# Searching films that contain calcium for a given ionisation energy

Which of 16 films that contain calcium has an ionisation energy of 4.4 eV, within 0.2 eV? We calculate the ionisation energy with r2SCAN in GPAW 26.7.0, one candidate at a time. The table below lists the band gap for every candidate, taken from earlier calculations.

```
candidate        crystal structure    film  band gap (eV)
Ca2BrN(11-20)                 R-3m   7.3 Å            1.5
CaWO4(101)                  I4_1/a  14.2 Å            4.6
CaGaGeH(11-20)                P3m1  10.4 Å            0.7
SrCaPCl(110)                P4/mmm  12.1 Å            1.1
CaZnF4(001)                 I4_1/a   8.2 Å            5.8
Ca2PI(11-20)                  R-3m   8.6 Å            1.9
Ca2Ge(010)                    Pnma   9.6 Å            0.3
SrCaOsH6(110)                F-43m   5.2 Å            2.5
CaBe2As2(11-20)              P-3m1   5.8 Å            1.1
CaH2(010)                     Pnma   8.9 Å            3.8
SrCaTe2(110)                P4/mmm  16.2 Å            2.2
CaZn2P2(10-11)               P-3m1  12.3 Å            1.3
Ca3H2I4(100)                I4/mmm  13.4 Å            3.0
CaF2(010)                   Pmc2_1   8.3 Å            6.4
CaCuSb(11-20)             P6_3/mmc   8.8 Å            1.0
Ca2TeSe(11-20)                 R3m   9.5 Å            2.9
```

Earlier calculations on films that contain calcium reveal a trend: the crystals with a larger band gap mostly show a higher ionisation energy as well. The search follows this trend.

1. We begin with CaH2(010), which gives 4.7 eV.
2. We are above the target and move to Ca3H2I4(100), whose band gap of 3.0 eV is smaller. This gives 6.4 eV.
3. The result for Ca3H2I4(100) moves away from the target, against the rule of thumb, so the band gap is not all that counts. We continue the search. Since the result exceeds the target, the next candidate has a smaller band gap. We take CaGaGeH(11-20) (0.7 eV) and find 4.3 eV.

The crystal therefore satisfies the condition, and the search stops here.